This study searches 11 crystals of two elements for a maximum lasting d-shell moment of 0.092 μB within 0.010 μB. Each candidate is evaluated in turn with PBEsol+DMFT as implemented in w2dynamics 1.1.5 on the bands of Quantum ESPRESSO 7.5. Prior to these calculations, all structures were relaxed using r2SCAN. The DMFT results are for the paramagnetic state at 600 K.

Previously computed values of the maximum instantaneous d-shell moment are collected for all candidates in the following table.

```
candidate   structure  max. instantaneous moment of a d shell (μB)
AlPd3      Cu3Au type                                        0.697
Ni2W             Cmcm                                        1.046
V7Ru           I4/mmm                                        1.914
Fe3As        P6_3/mmc                                        2.360
Pd3Sn      Cu3Au type                                        0.673
VRu3       Cu3Au type                                        1.836
MoC         rock salt                                        1.734
NbNi3          I4/mmm                                        1.744
V3W5            Im-3m                                        1.780
Al3Ni            Pmmm                                        0.979
In6Ni          P4/mmm                                        0.943
```

Among crystals of two elements, previous calculations show that a larger maximum instantaneous d-shell moment generally accompanies a larger maximum lasting d-shell moment. The selection is informed by this correlation. The initial calculation, for NbNi3, returns a maximum lasting d-shell moment of 0.056 μB. Since the result lies below the target, the next candidate should have a larger maximum instantaneous d-shell moment. The choice is V3W5 (1.780 μB), giving 0.073 μB. The result is below the target, so VRu3, with a larger maximum instantaneous d-shell moment of 1.836 μB, is calculated next and gives 0.134 μB. On the basis of the results obtained and the rule guiding the search, the sought crystal is expected to have a maximum instantaneous d-shell moment between 1.780 μB and 1.836 μB. None of the remaining untested candidates falls within this interval, and the search therefore ends without a match after three runs. The closest result was obtained for V3W5, at 0.073 μB.